We want to know at which biaxial strain in the (0001) plane the band gap of Si3SnC4 (P3m1) comes to 1.11 eV, allowing 0.01 eV either way. PBEsol calculations in VASP will tell us. You can only run the calculation at the following settings: 0, +1, +2 and +3 %.

The calculation at 0 % comes out at 0.97 eV.
With +2 %, the next run gives 1.11 eV. This is the only direction left, because the first run used the last setting at one end of the range and its value was too low.
This lies within the tolerance of the target, so no further runs are needed.